The aim is the biaxial strain in the (001) plane giving MnFe (P4/nmm) a density of states near the Fermi level of 1.395 states/eV per atom, within 0.005 states/eV per atom, found by PBEsol calculations in VASP. The computed data cover only the settings -1.5, 0, +0.75 and +1.5 %.

Run one, at 0 %, gives 1.320 states/eV per atom. The value is too low, and one run does not show which way to go, so +1.5 % is tried next: 1.394 states/eV per atom. This meets the target within the tolerance and concludes the search.